# Finding the biaxial strain in the (111) plane that gives CaS (rock salt) the wanted isotopically pure lattice thermal conductivity at 300 K

For CaS (rock salt), I'm looking for the biaxial strain in the (111) plane that gives an isotopically pure lattice thermal conductivity at 300 K of 21.97 W/(m K) ± 0.40 W/(m K), using PET-OMat-S in UPET 0.3.1. The settings we could run are -1.6, -0.8, 0, +0.8 and +1.6 %. Nothing in between was computed.

Starting point -0.8 %, result 26.42 W/(m K). The value is above the target, but one run says nothing about the slope. A second run at 0 % gives 24.26 W/(m K). The last two runs, joined by a straight line, hit the target at roughly +0.85 %. +0.8 % is the nearest setting I can use, and it gives 22.02 W/(m K). This one is inside the tolerance, and the search ends with three runs.